So we have 9 sheets that contain selenium to pick from. Target effective electron mass: 0.609 mₑ, tolerance 0.020 mₑ. Calculations are LDA in CP2K 2026.2, one crystal at a time. We already know the minimum direct gap of each candidate from earlier calculations. Here they are.

\begin{tabular}{lrr}
\hline
candidate & form & minimum direct gap (eV) \\
\hline
BiSbTe2Se & 2 layers & 0.47 \\
Al2SeS & 2 layers & 2.43 \\
Al4TeSeS2 & single layer & 1.39 \\
In4TeSeS2 & single layer & 1.33 \\
SnSb2Te2Se2 & single layer & 0.52 \\
MoSe2 & 2 layers & 1.55 \\
ZnSnSe2 & single layer & 1.27 \\
Sc2TeSeS & single layer & 1.23 \\
In2TeSe & 2 layers & 0.84 \\
\hline
\end{tabular}

Earlier results for sheets that contain selenium show a pattern. Those with a larger minimum direct gap mostly have a larger effective electron mass. We use that to pick the next candidate.

We start with SnSb2Te2Se2. Its effective electron mass comes out at 0.113 mₑ.

Below target. Next is MoSe2, whose minimum direct gap is larger, at 1.55 eV. We get 0.600 mₑ.

That is close enough to 0.609 mₑ. We are done after two runs.